We want the volume per atom of SiGeC14 (Imm2) to be 6.8 Å³, give or take 0.1 Å³. The setting we change is the biaxial strain in the (001) plane. Each run is a PET-OMAD-S calculation in UPET 0.3.1. Keep the available settings in mind. They are -1.5, 0, +1.5 and +3 %, and nothing in between.

The first try is at 0 %, and it gives 7.0 Å³. With the value too high, we look to what we know: stretching a crystal usually gives it more volume. This points to −1.5 %, which gives 6.8 Å³. This is close enough to the target of 6.8 Å³, and we stop after two runs.